Adjustment of the biaxial strain in the (010) plane for a chosen volume per atom of VReMo2S8 (Pmm2)

I searched for the biaxial strain in the (010) plane at which the calculated volume per atom of VReMo2S8 (Pmm2) equals 16.94 Å³ within 0.07 Å³. All runs used r2SCAN+D3(BJ) in VASP. Only a fixed set of settings could be run, namely -2.4, -1.2, 0, +1.2 and +2.4 %.

At 0 %, the first calculation yielded 17.29 Å³. It is known that stretching a crystal usually gives it more volume. Because the current value was too high, this pointed to -2.4 % as the next setting, and the run there gave 16.60 Å³. According to a linear estimate, the target lies at about -1.2 %. The run at -1.2 %, as close to this as the settings allow, gave 16.94 Å³. This falls within the tolerance, and the search was complete.